# Adjustment of biaxial strain in the (0001) plane to reach a target volume per atom in AlGaIn2P4 (R3m)

Calculations with GFN1-xTB in tblite are used to find the biaxial strain in the (0001) plane at which the volume per atom of AlGaIn2P4 (R3m) comes to 23.974 Å³, to within 0.050 Å³. Calculations are available only at -1.6, -0.8, 0, +0.8 and +1.6 %.

The search begins at +0.8 %, where the result is 24.238 Å³. Because stretching a crystal usually gives it more volume, a value that is too high points to −0.8 % as the next setting. This run gives 23.731 Å³. A straight line through the two most recent results suggests the target near −0.03 %. The closest available setting is at 0 %, and there the value is 23.983 Å³. This lies within the tolerance, and no further runs are required.